# Search among crystals that contain phosphorus for a target estimated Vickers hardness

Target: estimated Vickers hardness of 7.72 GPa, tolerance 0.20 GPa. Candidates: 10 crystals that contain phosphorus. Method: PET-OMAD-S. Program: UPET. Calculations are made one candidate at a time.

Earlier calculations give the following values of formation energy for the candidates.

```
candidate   structure  formation energy (eV/atom)
Al4Sb3P          Pmm2                      -0.198
Ga3As2P          Imm2                      -0.340
In5As3P2          R3m                      -0.194
AlInSbP            Cm                      -0.167
Ga4AsPN2        P-42m                      -0.226
Al4P3N          P-43m                      -0.638
Al2GaAs2P          Cm                      -0.428
Al2In2As3P       Pmm2                      -0.318
AlGa4P4N          R3m                      -0.392
In4As3P         I-42m                      -0.198
```

Earlier results for crystals that contain phosphorus show that those with a higher formation energy mostly have a lower estimated Vickers hardness. This guides the choice of candidates.

The first candidate is Al2GaAs2P. Its estimated Vickers hardness is 5.70 GPa. Below target. Selecting a lower formation energy: Al4P3N, formation energy -0.638 eV/atom, result 7.86 GPa. The search is complete: the crystal sought has been identified after two runs.